To find which of 13 crystals that contain molybdenum has a formation energy of -0.53 eV/atom within 0.05 eV/atom, I calculated the candidates one by one with LDA in SIESTA 5.4.2. The table below gives the mean nearest-neighbour distance of every candidate, taken from earlier calculations.

| candidate | structure | mean nearest-neighbour distance (Å) |
|---|---|---|
| Nb3Mo | Fm-3m | 2.784 |
| HfMoN | P3m1 | 2.133 |
| PtMoTe2Se2 | P-6m2 | 2.641 |
| WMoS4 | P2/m | 2.405 |
| WMoN2 | Pmm2 | 2.152 |
| W2MoO9 | P4/mmm | 1.887 |
| Mo3PC2 | R32 | 2.228 |
| MoN | P6_3mc | 2.130 |
| MoSi2 | P6_222 | 2.541 |
| AgMo | P4/nmm | 2.654 |
| VW2MoS8 | Pmm2 | 2.366 |
| MoB | Cmcm | 2.067 |
| NbMo3Se4S4 | Pm | 2.441 |

For crystals that contain molybdenum, earlier calculations show that the formation energy mostly rises with the mean nearest-neighbour distance: a larger mean nearest-neighbour distance usually comes with a higher formation energy. This guided my choice. The formation energy of WMoS4, the first candidate, is -0.86 eV/atom. To raise the result, I turned to MoSi2, which has a larger mean nearest-neighbour distance of 2.541 Å. Its result is -0.56 eV/atom. This crystal is therefore the one I was looking for.